### Search for the strain along [0001] under uniaxial stress that sets the mean nearest-neighbour distance of ScAlIn2O6 (R3)

We determine, with PBE calculations in SIESTA, the strain along [0001] under uniaxial stress that brings the mean nearest-neighbour distance of ScAlIn2O6 (R3) to 2.0074 Å within 0.0004 Å. Calculations are available only at -1, 0, +1 and +2 %.

The search begins at 0 %, with a result of 2.0102 Å.

The value so far is too high. Since stretching a crystal usually moves its atoms apart, the next setting is -1 %, which gives 2.0075 Å.

This run is within the tolerance, and the search concludes after two runs.